This section looks at the volume per atom of Ta5NbN6 (Cm). We look for the biaxial strain in the (010) plane where it equals 11.60 Å³, within 0.01 Å³. All runs use r2SCAN in VASP. The runs are limited to -0.5, 0, +0.5 and +1 %.

We start at 0 %. The result is 11.43 Å³. The result was too low, so the setting had to change. From physics, stretching a crystal usually gives it more volume. This points to +1 %, which gave 11.61 Å³. The target of 11.60 Å³ is met at +1 %, with 11.61 Å³. In total we made two runs.